Objective: one of 9 crystals that contain tin with a volume per atom of 19.660 Å³, to within 0.200 Å³. Method: PBE+D3(BJ) in VASP 6.6.1, one candidate per run.

For guidance, the already known mean atomic mass of the candidates is tabulated below.

```
candidate,mean atomic mass (u)
HfSn3Se8 (P2/m),97.20
PtSnS4 (P2/m),73.67
ReMoSn2S8 (P3m1),64.67
CuSnO2 (Imma),53.56
Sn4Te2SeS5 (Pm),80.78
PtSn2Se4S2 (Cm),90.28
VSn2S6 (C2/m),53.41
ZrSnN2Cl2 (Pmm2),51.47
Zr3SnSe6S2 (Pm),77.53
```

Previous results for crystals that contain tin establish a tendency for the volume per atom to be larger where the mean atomic mass is higher. The search makes use of this.

The first candidate, VSn2S6, gives a volume per atom of 20.519 Å³.

Since the result is too high, the next candidate has a lower mean atomic mass. ZrSnN2Cl2, with 51.47 u, gives 19.605 Å³.

This crystal is therefore identified as the one sought, and no further candidates are examined.